### Search for a target ionisation energy among films that contain scandium

This search aims to identify, among 9 films that contain scandium, one whose ionisation energy equals 3.933 eV within 0.200 eV. The ionisation energy of each candidate is computed individually with PW91 in VASP 6.6.1. All calculations used structures that had previously been relaxed with PBEsol. The band gap of each candidate is known from earlier calculations and is listed below.

| candidate | crystal structure | film | band gap (eV) |
|---|---|---|---|
| YScN2(010) | C2/m | 8.3 Å | 0.285 |
| ScAlN2(010) | C2/m | 4.5 Å | 0.384 |
| Sc2AlN3(100) | Cmc2_1 | 10.6 Å | 0.880 |
| Ba9Sc2GaN9(0001) | – | 8 Å, Sc at the surface | 0.391 |
| Sc2Al5N7(110) | – | 11 Å, Sc at the surface | 1.563 |
| Sc2O3(0001) | P-3m1 | 16.6 Å | 3.721 |
| ScAlO3(11-20) | R3c | 10.1 Å | 3.918 |
| ScInN2(11-20) | P3m1 | 3.5 Å | 1.531 |
| Sc2GeTe2Se2(010) | Imm2 | 8.5 Å | 0.560 |

For films that contain scandium, the ionisation energy is mostly higher where the band gap is larger, according to earlier results. This relation informs the selection.

The first crystal taken up is Sc2GeTe2Se2(010), and its ionisation energy is found to be 4.756 eV.

To bring the result down, a candidate with a smaller band gap is needed. The next calculation is for ScAlN2(010), with a band gap of 0.384 eV, and gives 3.820 eV.

This lies within the tolerance, and the crystal is accordingly the one being looked for.